Calculations with PBEsol in VASP 6.6.1 serve to determine the biaxial strain in the (0001) plane at which CaZn9Co2 (P6/mmm) reaches a mean nearest-neighbour distance of 2.493 Å, within 0.001 Å. The accessible settings are limited to -3.6, -2.4, -1.2 and 0 %, and no intermediate values can be run.

The first run, at 0 %, gives 2.504 Å. At this stage the value is too high. Given that stretching a crystal usually moves its atoms apart, -2.4 % is the setting to try next, and it gives 2.486 Å.

The last two runs, joined by a straight line, put the target near -1.5 %. -1.2 % is the closest available setting and gives 2.493 Å. The search is complete, since this value is within the tolerance.